Target: a lattice parameter b of 3.851 Å for Si5Ge (P2/m), within 0.002 Å, set by pressure. Runs use SevenNet-0 in SevenNet 0.13.0. The accessible settings are limited to 0, 1, 2 and 3 GPa.

A first run at 0 GPa yields 3.890 Å.

With the value too high and given that pressure usually shortens the lattice parameters, the next run uses 2 GPa. It gives 3.862 Å.

By a straight line through the last two results, the target lies at about 2.8 GPa. Run at the nearest setting, 3 GPa: 3.850 Å.

This meets the target within the tolerance, and no further runs are needed.